Tuning WMo2Si6 (C222) to a set in-plane stress through the biaxial strain in the (010) plane

This entry searches for the biaxial strain in the (010) plane at which WMo2Si6 (C222) has an in-plane stress of -4.457 GPa, within 0.800 GPa. All runs use PBEsol in VASP. Runs are available only at -1.5, -0.75, +0.75 and +1.5 %.

The first run is at -1.5 %. It gives -8.346 GPa.

Current value: too low. It is known that more stretching needs more tensile stress. That points to -0.75 %, which gives -4.060 GPa.

This meets the target of -4.457 GPa. No further runs.